In this example we search among 14 crystals that contain strontium. The goal is a maximum zone-centre phonon frequency without LO shift of 307 cm⁻¹, within 30 cm⁻¹. We run LDA calculations in SIESTA, one candidate after another.

Before we start, let us look at what is known. Earlier calculations provide the mean nearest-neighbour distance of each candidate. The table lists them.

```
candidate                  mean nearest-neighbour distance (Å)
SrRu2O6 (P-31m)                                         1.9806
SrCl2 (fluorite)                                        2.9366
SrCu2O3 (Cmmm)                                          1.9949
SrF2 (fluorite)                                         2.4622
SrSi2 (R-3m)                                            2.6385
Sr2TaBiO6 (P4/mmm)                                      2.2095
SrAgO2 (P4/mmm)                                         2.2164
Sr2VAlO6 (Fm-3m)                                        2.0262
SrTiO3 (cubic perovskite)                               2.0882
Sr2HfSnO6 (C2/m)                                        2.1296
SrN2 (I4/mmm)                                           1.6694
SrAu5 (P6/mmm)                                          2.8572
SrW2O6 (C2/m)                                           1.9613
SrRh2 (cubic Laves)                                     2.8286
```

For crystals that contain strontium, a larger mean nearest-neighbour distance mostly goes with a lower maximum zone-centre phonon frequency without LO shift. Earlier results show this. It helps us pick the next candidate. First we calculate SrW2O6. The result is 784 cm⁻¹. The value lies above the target. The next candidate should have a larger mean nearest-neighbour distance. SrF2 has 2.4622 Å, and it gives 306 cm⁻¹. That is a match. The crystal meets the target of 307 cm⁻¹, and the search ends after two runs.